This entry records a search over biaxial strain in the (100) plane for FeNiPdPt (Pmm2). The target is a mean nearest-neighbour distance of 2.518 Å, within 0.004 Å, and each run is an EAM calculation in LAMMPS. The available runs cover -3.6, -2.4, -1.2 and 0 % and nothing in between.

The first run, at 0 %, gives 2.576 Å. With the value too high, I used what is known from physics: stretching a crystal usually moves its atoms apart. That pointed me to -1.2 %, and the run gave 2.552 Å.

A straight line through the last two runs reaches the target at about -2.9 %. The nearest setting available is -2.4 %, which gives 2.520 Å. This lies close enough to the target of 2.518 Å, and I stopped after three runs.